This example searches among 11 crystals of space group Immm that contain oxygen. The goal is a mean nearest-neighbour distance of 2.095 Å, within 0.010 Å. Each run calculates one candidate with PET-MAD-S 1.6 in UPET.

We start from the mean atomic mass, which is known for all candidates:

| candidate | mean atomic mass (u) |
|---|---|
| CuBiO2 | 76.1 |
| SiGeSn2O8 | 38.8 |
| ZrSiGe2O8 | 32.7 |
| HfPb3O8 | 77.3 |
| SiGe2SnO8 | 35.0 |
| Ti3SnO8 | 32.5 |
| Hf3PbO8 | 72.6 |
| Ti2SiGeO8 | 27.0 |
| HfTi3O8 | 37.5 |
| Si3GeO8 | 23.7 |
| TiSn3O8 | 44.3 |

To choose, we look at earlier results for crystals of space group Immm that contain oxygen. There, a larger mean nearest-neighbour distance mostly goes with a higher mean atomic mass. The first candidate is HfTi3O8. Its mean nearest-neighbour distance comes out as 1.962 Å. Too low. We move to a higher mean atomic mass and choose Hf3PbO8 (72.6 u). This gives 2.091 Å. This crystal is the one we were looking for.